Which of 11 crystals of four elements has a band gap of 0.478 eV, to within 0.100 eV? I answer it with LDA in CP2K, one candidate after another. Before these calculations, r2SCAN serves to relax the crystal structures.

For each candidate, the mean atomic mass is already known. The table gives it.

```
candidate    structure  mean atomic mass (u)
AlGaTeS2          Imm2                  57.7
Zn4TeSe2S         Amm2                  72.4
Mg3Zn3Cd2O8         Cm                  38.9
Al2Ga4As3P3       P3m1                  54.2
CdPbTeSe           R3m                 131.5
CsHgAs3O6           R3                  59.5
Zn3Pb3TeS5        P3m1                  92.1
Na3CaYS4         P-43m                  36.2
AlGa3SbAs3        Amm2                  72.8
In2CdGeO6        P-6m2                  51.1
Si3Ge2SnN8          Pm                  32.9
```

The choice follows a trend from earlier results for crystals of four elements: a higher mean atomic mass mostly comes with a smaller band gap.

1. I start with CdPbTeSe, which gives 0.000 eV.
2. The result falls short, so a crystal with a lower mean atomic mass comes next. For Zn3Pb3TeS5 (92.1 u) I get 0.000 eV.
3. Too low, so I move to a lower mean atomic mass. AlGa3SbAs3 has 72.8 u and comes out at 0.000 eV.
4. The value is too low. Next is CsHgAs3O6, with a lower mean atomic mass of 59.5 u, and it gives 1.449 eV.
5. A linear estimate places the target at a mean atomic mass near 68.4 u. Among the remaining crystals, Zn4TeSe2S with 72.4 u is closest. It gives 0.422 eV.

It falls within the tolerance, so this crystal is the one, found after five runs.